**The shear strain between [0001] and [11-20] at which NaLiNb2O6 (R3) reaches a target minimum direct gap**

The aim is to find the shear strain between [0001] and [11-20] at which the minimum direct gap of NaLiNb2O6 (R3) reaches 2.930 eV, to within 0.006 eV. The minimum direct gap is calculated with PBE in SIESTA. Calculations are available only at the following settings: 0, +0.75, +1.5 and +2.25 %.

A first calculation at 0 % gives 3.055 eV.

With the first value too high at an end of the available range, all remaining settings lie on one side of it. Next comes +0.75 %, at which the result is 3.015 eV.

On a straight line through the two latest runs, the target falls at about +2.34 %. At +2.25 %, the nearest setting, the value is 2.933 eV.

The result agrees with the target of 2.930 eV within the tolerance, so the search stops here.